Among 12 crystals of two elements, we seek a crystal whose minimum direct gap equals 4.73 eV to within 0.30 eV. Candidates are calculated one after the other with HSE03, using VASP 6.6.1. All calculations use structures relaxed beforehand with PBEsol.

The following table lists the candidates together with the mean atomic mass of each, already known.

```
candidate    structure  mean atomic mass (u)
SnO2                P1                    50
GaP        zinc blende                    50
InSb          wurtzite                   118
Si3N4            Fd-3m                    20
BeO           wurtzite                    13
AlAs          wurtzite                    51
SiO2             I-42d                    20
NaBr         rock salt                    51
SnO2              Pa-3                    50
SiSe2            I-42d                    62
GaSb       zinc blende                    96
Si7Ge5            Pmm2                    47
```

The selection relies on a trend found earlier for crystals of two elements: a higher mean atomic mass mostly accompanies a smaller minimum direct gap.

The first calculation, for AlAs, yields a minimum direct gap of 2.34 eV. The value lies below the target. Choosing a lower mean atomic mass, the next candidate is Si3N4 at 20 u, giving 4.52 eV. Since this crystal matches the target of 4.73 eV, the search concludes with it.